The task is to find which of 12 crystals that contain lead has a volume per atom of 24.232 Å³, within 0.800 Å³. The volume per atom is calculated with PBE in VASP 6.6.1, one candidate at a time.

The mean atomic mass is already known for all candidates. It is listed in the following table.

```
candidate      structure  mean atomic mass (u)
MnAl2Pb3            R-3c                121.75
CaPbB4C4            I422                 33.86
Pb4Te3S             Cmmm                155.46
SrMn4PbO6           Cmmm                 50.88
BaZr2PbO6           Cmcm                 62.30
ScTaGe2Pb2            C2                130.93
Lu12MnFe2Pb2      I4/mmm                157.69
Hf2Si4SnPbO16       Imm2                 43.80
VSnPbC              Pmm2                 97.22
ZrPbSbN             P3m1                108.55
Pb4Te3Se            R-3m                161.32
InPt5Pb           P4/mmm                185.35
```

Within crystals that contain lead, earlier results show a higher mean atomic mass mostly paired with a larger volume per atom, and this is what guides the choice here.

The first candidate is SrMn4PbO6, whose volume per atom comes out as 14.871 Å³.

Too low. Following the rule of thumb, we choose ZrPbSbN, whose mean atomic mass of 108.55 u is higher, and find 24.279 Å³.

This crystal is therefore the one we were looking for.